**Minimum direct gap across crystals that contain aluminium**

The question is which of 15 crystals that contain aluminium has a minimum direct gap of 0.6 eV, within 0.1 eV. I calculated the minimum direct gap for one candidate at a time, with PBE in VASP.

Earlier calculations give the mean nearest-neighbour distance of each candidate. Here they are:

| candidate | mean nearest-neighbour distance (Å) |
|---|---|
| Al2In3As3P2 (R3m) | 2.518 |
| Al3InP4 (P-43m) | 2.414 |
| CaZrAl2O6 (R32) | 1.951 |
| AlInCu2O4 (Imm2) | 1.910 |
| TiAl2PbO6 (P4/mmm) | 1.987 |
| CaHfAl2O6 (R32) | 1.948 |
| Al2Ga5InP8 (Cm) | 2.390 |
| Y2ScAl2N5 (C2/m) | 2.105 |
| Sc4AlInN6 (Pmmn) | 2.178 |
| Sc5Al2N7 (R-3m) | 2.187 |
| AlGa6P7 (R3m) | 2.383 |
| AlAgS2 (I-42d) | 2.351 |
| Zn2Al3GaO8 (Cm) | 1.923 |
| SrHfAl2O6 (R32) | 1.972 |
| Al3Ga4As7 (R3m) | 2.484 |

The choice was guided by earlier results for crystals that contain aluminium. In those, a larger mean nearest-neighbour distance mostly came with a smaller minimum direct gap.

I started with TiAl2PbO6, which gives 0.9 eV. The result is above the target. I moved to a crystal with a larger mean nearest-neighbour distance, Y2ScAl2N5 with 2.105 Å. It comes out at 1.5 eV. Y2ScAl2N5 took the result further from the target. That shows the mean nearest-neighbour distance is only a rough guide. Since the result is above the target, AlAgS2 is chosen next for its larger mean nearest-neighbour distance of 2.351 Å. Its result is 1.9 eV. The rule of thumb doesn't hold for AlAgS2. Its result moved away from the target, so mean nearest-neighbour distance is not the whole story. Since the result was too high, Al2In3As3P2 was chosen next for its larger mean nearest-neighbour distance of 2.518 Å. A value of 0.3 eV was obtained. The linear estimate from the last two results points to a mean nearest-neighbour distance near 2.487 Å. The closest remaining candidate is Al3Ga4As7, with 2.484 Å. Its result is 0.6 eV. That matches the target of 0.6 eV. The search ends with this crystal, after five runs.